Finding a crystal with the wanted transverse speed of sound among crystals with the rock-salt structure

This page records a search among 10 crystals with the rock-salt structure for a transverse speed of sound of 3.84 km/s (tolerance 0.10 km/s). Calculations were done one by one with PBEsol in GPAW 26.7.0.

Earlier calculations already give the mean nearest-neighbour distance for all candidates. Here they are:

<table>
<tr><th>candidate</th><th>mean nearest-neighbour distance (Å)</th></tr>
<tr><td>HfN</td><td>2.25</td></tr>
<tr><td>GeSb</td><td>2.86</td></tr>
<tr><td>InN</td><td>2.32</td></tr>
<tr><td>HfC</td><td>2.31</td></tr>
<tr><td>TaGe</td><td>2.60</td></tr>
<tr><td>YSb</td><td>3.06</td></tr>
<tr><td>ZrN</td><td>2.27</td></tr>
<tr><td>ZrP</td><td>2.62</td></tr>
<tr><td>ScN</td><td>2.23</td></tr>
<tr><td>TiN</td><td>2.11</td></tr>
</table>

I chose the next candidate using a trend from earlier results for crystals with the rock-salt structure: where the mean nearest-neighbour distance is larger, the transverse speed of sound is mostly lower. I started with ZrN, which gives 4.65 km/s. That is too high, so next is a crystal with a larger mean nearest-neighbour distance: InN, with 2.32 Å. It gives 3.52 km/s. That is too low, so next is a crystal with a smaller mean nearest-neighbour distance: HfC, with 2.31 Å. It gives 3.88 km/s. That matches the target of 3.84 km/s within the tolerance, so this crystal is the one, found after three runs.